At which share of Cd replaced by Zn does the density of CdTe (zinc blende) come to 5.875 g/cm³, within 0.004 g/cm³? Calculations with PBEsol, carried out in GPAW, are used to answer this. Runs are possible at 0, 25, 50, 75 and 100 %, and at no intermediate or other setting.

The first run, at 75 %, gives 5.814 g/cm³. As the value falls short of the target and one point gives no direction, a second calculation is carried out at 100 %. It yields 5.767 g/cm³. A linear estimate from the last two results places the target at about 43 %. The closest setting available, 50 %, gives 5.854 g/cm³.

The change was in the right direction but too small. Moving further, to 0 %, gives 5.887 g/cm³. A straight line through the last two runs reaches the target at about 18 %. The nearest available setting is 25 %, which gives 5.876 g/cm³. The result agrees with the target of 5.875 g/cm³ within the tolerance, so the search is complete after five runs.